At which biaxial strain in the (001) plane does the strain normal to the plane of Sn (I4_1/amd) come to -1.8 %, within 0.2 %? I answered this with PBE calculations in GPAW 26.7.0. Runs can be done at -3, -1.5, +1.5 and +3 % and at no other setting.

The search began at -1.5 %, with a result of 1.0 %. The current value is too high. A crystal that is stretched in a plane usually gets thinner across it, so I chose +3 % as the next setting. It gave -1.8 %. Since this lies within the tolerance, no further runs were needed. The search took two runs in total.